**Setting the band gap of BN (P6_3/mmc) by adjusting the biaxial strain in the (0001) plane**

I want the biaxial strain in the (0001) plane at which BN (P6_3/mmc) has a band gap of 3.431 eV, to within 0.008 eV. To find it, I run vdW-DF-C09 calculations in SIESTA. Before these calculations, I relaxed the crystal structures with rVV10. Runs are only possible at -1, -0.5, 0, +0.5 and +1 %.

I start at 0 %, which gives 3.509 eV. Since the result is too high and a single run shows no direction, I add a run at +1 %. It yields 3.428 eV. I am now within the tolerance of the target and stop after two runs.